The task is to pick out, from 10 crystals of space group P2/m that contain nitrogen, one with a shear modulus of 114.03 GPa within 1.00 GPa. The candidates are calculated singly with PET-OMat-S+D3(BJ) in UPET. We already have the volume per atom for all candidates from earlier work, as follows.

| candidate | volume per atom (Å³) |
|---|---|
| Sc3AlIn2N6 | 11.2 |
| YAl2InN4 | 10.8 |
| Sc7InN8 | 11.4 |
| YSc2InN4 | 12.4 |
| ScAlIn2N4 | 11.3 |
| Sc2AlIn3N6 | 11.5 |
| Sc5AlN6 | 10.8 |
| Y2ScAlN4 | 12.1 |
| YScAlInN4 | 11.6 |
| Y3Sc2InN6 | 13.1 |

Earlier results for crystals of space group P2/m that contain nitrogen show that those with a larger volume per atom mostly have a lower shear modulus. We use this to guide the choice.

1. The search opens with YSc2InN4. Its shear modulus is 118.17 GPa.
2. To bring the value down to the target, we chose a crystal with a larger volume per atom, namely Y3Sc2InN6 at 13.1 Å³. The result is 114.31 GPa.

This crystal meets the target of 114.03 GPa, which completes the search.